# Adjusting the pressure until SiS2 (P3_221) has the required birefringence

The question is which pressure gives SiS2 (P3_221) a birefringence of 0.1296, to within 0.0008. I answered it with r2SCAN calculations in the unnamed code. Runs are only available at 0, 1.5, 3 and 4.5 GPa.

First run at 0 GPa, result 0.1173. Since the starting run used an extreme setting and fell short, everything left lies on one side of it. 1.5 GPa is next and gives 0.1252. The last two runs, joined by a straight line, put the target near 2.3 GPa. The closest available, 3 GPa, gives 0.1302. 0.1302 at 3 GPa is close enough to 0.1296. That took three runs.